Which of 13 crystals that contain gallium has a band gap of 0.86 eV, within 0.10 eV? We calculate the band gap one candidate at a time with PBE in CP2K. The crystal structures had been relaxed with PBEsol before these calculations. We start from the mean atomic mass of each candidate, already available and shown below.

```
candidate	structure	mean atomic mass (u)
Ga2PN	P-4m2	46
AlGaAsN	P3m1	46
AlGa7As8	P3m1	70
AlGa2InO6	R3	38
GaIn6Te6Se	R3m	115
AlGaSeS2	Cm	48
Al4Ga3As5P2	Cm	54
Sc2AlGaN4	C2/m	30
Al3Ga2Sb5	C2	83
GaIn3O6	Pm	51
Y3Ga2Ir2Sb2	C2/m	115
Sc2AlGaO6	P-6m2	28
GaB3Sb2As2	P3m1	62
```

Among crystals that contain gallium, a higher mean atomic mass has mostly gone with a smaller band gap in earlier results, and the search uses this as a guide. We begin with Y3Ga2Ir2Sb2, which gives 0.00 eV. Since the value is below the target, we turn to Al3Ga2Sb5, with a lower mean atomic mass of 83 u. It returns 0.91 eV. The result is close enough to 0.86 eV, and this crystal completes the search.